**Which of the crystals that contain sulfur has the wanted density of states near the Fermi level?**

The aim is to find, among 11 crystals that contain sulfur, a crystal whose density of states near the Fermi level is 0.703 states/eV per atom within 0.010 states/eV per atom. We calculate one candidate after another, using LDA in CP2K 2026.2.

The following table summarises what earlier calculations tell us about the volume per atom of each candidate.

| candidate | volume per atom (Å³) |
|---|---|
| Zn3Te2S (I4/mmm) | 20.6 |
| CoMoSe2S2 (Cm) | 17.2 |
| Hg2TeS (P4/mmm) | 23.6 |
| CoSBr (Pmmn) | 18.5 |
| CuHgTeS (P3m1) | 24.2 |
| V2SiAs2S2 (P-6m2) | 16.8 |
| CuS (wurtzite) | 16.5 |
| CdCu3S4 (P4mm) | 18.3 |
| In2GeTe3S (R3m) | 26.4 |
| FeS (P4/nmm) | 15.2 |
| Hg2SeS (R-3m) | 21.1 |

Previous results for crystals that contain sulfur point to a simple trend, in which those with a larger volume per atom mostly have a lower density of states near the Fermi level. The choice of candidates follows this trend. We start with In2GeTe3S, which gives 0.222 states/eV per atom. Since this falls short, the next candidate should have a smaller volume per atom. We take CuS, with 16.5 Å³, and get 0.702 states/eV per atom. This crystal meets the target of 0.703 states/eV per atom within the tolerance, which ends the search after two runs.